Finding the share of Ti replaced by Hf that gives Ba2SrTi3O9 (Cmmm) a target density

We search for the share of Ti replaced by Hf at which the density of Ba2SrTi3O9 (Cmmm) reaches 5.586 g/cm³ within 0.100 g/cm³, computing each run with MACE-MPA-0 in MACE 0.3.16. Runs are possible only at 0, 33.3, 66.7 and 100 %, and the search therefore stays within this set.

We start at 33.3 % and obtain 6.430 g/cm³.

Too high. A single run gives no direction, so we add a run at 66.7 %, which yields 7.190 g/cm³.

The last step goes the wrong way, so we move to 0 %, on the other side. It gives 5.610 g/cm³.

That meets the tolerance, so no further run is needed.